Calculations with RPBE in SIESTA were used to find the thickness of a film with (001) faces that brings the net spin moment per atom of Fe (bcc) to 2.52 μB within 0.01 μB. All crystal structures were relaxed beforehand with PBE. The computed settings are restricted to 5.7, 8.5, 11.3 and 14.2 Å.

The search starts at 8.5 Å, with a result of 2.70 μB. The result lies above the target. A second run at 11.3 Å, needed to establish the direction, gives 2.60 μB.

The last step went in the right direction but not far enough, so the next run was made further on, at 14.2 Å. It gives 2.52 μB. With this result inside the tolerance, the search is complete. It required three runs.